Picking a crystal by effective hole mass among crystals of space group Cm

The goal is to find, among 14 crystals of space group Cm, a crystal whose effective hole mass is 3.94 mₑ to within 0.04 mₑ. The effective hole mass was computed with PBE in VASP, candidate by candidate. The table below lists the band gap of each candidate, as known from earlier calculations.

\begin{tabular}{lr}
\hline
candidate & band gap (eV) \\
\hline
Al3BAs4 & 0.31 \\
Sc3GaB2N6 & 1.71 \\
MgZn3Cd2Hg2Se8 & 0.42 \\
Cd6Te3Se2S & 0.30 \\
HfPbO3 & 1.58 \\
Al4As3F3 & 1.90 \\
Zn2Cd3HgS6 & 0.88 \\
MgZnAl4O8 & 3.26 \\
ZrHfSi8C10 & 0.77 \\
Al2In2BP5 & 0.76 \\
HfTiSi8C10 & 1.03 \\
Al8GaInAs10 & 1.19 \\
Al2Ga2As3P & 0.87 \\
VGaSb4S10 & 0.44 \\
\hline
\end{tabular}

Earlier results for crystals of space group Cm show that a larger band gap mostly goes with a larger effective hole mass, so that's a useful guide for picking the next candidate. First up: Al2In2BP5, with an effective hole mass of 0.26 mₑ. Since the result is below the target, I picked a crystal with a larger band gap, MgZnAl4O8 with 3.26 eV, and got 3.97 mₑ. This one meets the target of 3.94 mₑ, so the search ends here after two runs.